Calculations with LDA, run in VASP, are used to find the biaxial strain in the (001) plane at which Sc2AlInN4 (P2/m) has a density of 5.657 g/cm³ to within 0.007 g/cm³. No settings other than -1.5, -1, -0.5 and 0 % are available for calculation.

At 0 %, the first result is 5.618 g/cm³. So far the value is too low. It is known that stretching a crystal usually lowers its density. Accordingly, −0.5 % is tried next and gives 5.661 g/cm³. This is within the tolerance, so the search ends.